### Finding the biaxial strain in the (11-20) plane that gives Cd5Se2S3 (R3m) a chosen mean nearest-neighbour distance

We want to know at which biaxial strain in the (11-20) plane the mean nearest-neighbour distance of Cd5Se2S3 (R3m) reaches 2.5383 Å, within 0.0006 Å. We answer this with PBEsol calculations in the unnamed code. Runs are available at -1.5, -1, -0.5 and 0 % and at no other settings.

The first run, at 0 %, gives 2.5426 Å.

The value obtained so far is too high. Since stretching a crystal usually moves its atoms apart, the next run uses -1 %, which gives 2.5340 Å.

At -0.5 %, the available setting closest to the linear estimate of -0.50 % from the last two runs, the result is 2.5381 Å.

That is within the tolerance, and the search stops here, after three runs in total.

For reference, the runs are listed below in the order in which they were made.

```
strain (%),mean nearest-neighbour distance (Å)
0,2.5426
-1,2.5340
-0.5,2.5381
```